Task: find the biaxial strain in the (001) plane at which In6SbAs4P (Pm) has a mean nearest-neighbour distance of 2.6039 Å (tolerance 0.0020 Å). Calculations are run with PET-OMAD-S+D3(BJ) in UPET. Calculations can be carried out at -2, -1, 0, +1 and +2 % and at no other settings.

The first run is made at +2 %. Result: 2.6110 Å.

Result so far: too high. It is known that stretching a crystal usually moves its atoms apart. Accordingly, +1 % was run next and gave 2.6028 Å.

This falls within the tolerance, so no further settings were tried.

For exactly 2.6039 Å, interpolation between runs gives about +1.13 %.